### Volume per atom of HgSe (zinc blende) as a function of biaxial strain in the plane normal to [001]

The aim is to find the biaxial strain in the plane normal to [001] at which the volume per atom of HgSe (zinc blende) reaches 30.49 Å³, within 0.03 Å³. This is determined from PBE calculations in the unnamed code. No runs can be made at settings other than -3.14, -2.8, -2.08, -0.98, 0 and +0.48 %.

A first run at 0 % yields 30.66 Å³.

The next run uses −2.8 % and gives 30.12 Å³. It was chosen because the value so far is too high and stretching a crystal usually gives it more volume.

A linear estimate based on the last two runs gives roughly −0.88 %. The next run uses −0.98 %, nearest to that, and yields 30.49 Å³.

This meets the target within the tolerance. The search ends after three runs.

The table lists the runs above in the sequence in which they were made.

| strain (%) | volume per atom (Å³) |
|---|---|
| 0 | 30.66 |
| −2.8 | 30.12 |
| −0.98 | 30.49 |